Goal for Fe2Ni (I4/mmm): find the biaxial strain in the (001) plane that gives an in-plane stress of 2.41 GPa, to within 0.50 GPa. Runs are done in VASP 6.6.1 at the PBE level. Calculations are limited to -2, -1, +1 and +2 %.

First run at −2 %: −5.45 GPa.

More stretching needs more tensile stress. With the value too low, that points to +1 % as the next setting. Result: 2.38 GPa. This meets the target of 2.41 GPa. Search ends.